Finding the biaxial strain in the (0001) plane that gives Sn2SeS3 (R-3m) a chosen volume per atom

Problem: find the biaxial strain in the (0001) plane for which the calculated volume per atom of Sn2SeS3 (R-3m) lies within 0.09 Å³ of 24.07 Å³. Method: r2SCAN, in the unnamed plane-wave code. Only the following settings are available for runs: -2.4, -1.2, 0, +1.2 and +2.4 %.

We begin at −2.4 % and obtain 23.63 Å³. Here stretching a crystal usually gives it more volume. With the value so far too low, that places the next run at 0 %, and the result there is 24.56 Å³. If the value changes linearly, the target lies at about −1.3 %. So we take −1.2 %, the nearest setting, and find 24.10 Å³. That is within the tolerance, and the search is complete.